The electron affinity of films with (11-20) faces: a screening

We search 13 films with (11-20) faces for one whose electron affinity equals 3.674 eV within 0.080 eV. Each candidate in turn gets a calculation with HSE06@PBE in GPAW. We use crystal structures that PBE relaxed beforehand.

Earlier calculations provide the following values of the band gap for the candidates.

| candidate | crystal structure | film | band gap (eV) |
|---|---|---|---|
| CdPbTeS(11-20) | R3m | 6.4 Å | 2.49 |
| MgCd2Te3(11-20) | P3m1 | 4.7 Å | 2.88 |
| ZnTe(11-20) | wurtzite | 4.4 Å | 3.46 |
| LiBiO3(11-20) | R-3c | 10.9 Å | 1.09 |
| GaAs(11-20) | wurtzite | 10.1 Å | 1.69 |
| MgZnCdO3(11-20) | P3m1 | 8.4 Å | 2.57 |
| MgZnCdTe3(11-20) | P3m1 | 6.8 Å | 2.52 |
| CdTe(11-20) | wurtzite | 9.3 Å | 2.21 |
| Cd3SeS2(11-20) | P3m1 | 4.3 Å | 2.87 |
| NaBiTe2(11-20) | R-3m | 6.8 Å | 0.93 |
| ZnCdO2(11-20) | P3m1 | 6.9 Å | 2.22 |
| Al2InP3(11-20) | P3m1 | 4.0 Å | 2.91 |
| NaSbSeS(11-20) | R3m | 10.2 Å | 1.56 |

To choose among the candidates, the search uses what earlier results show for films with (11-20) faces, namely that a larger band gap mostly comes with a smaller electron affinity. We begin with MgZnCdO3(11-20) and obtain 4.227 eV. This is too high, so the next candidate has a larger band gap: Al2InP3(11-20), with 2.91 eV. It gives 3.406 eV. Joining the last two results by a straight line, we expect the target at a band gap of about 2.80 eV. Cd3SeS2(11-20), at 2.87 eV, lies nearest and gives 3.688 eV. That matches the target of 3.674 eV, and the search stops after three runs.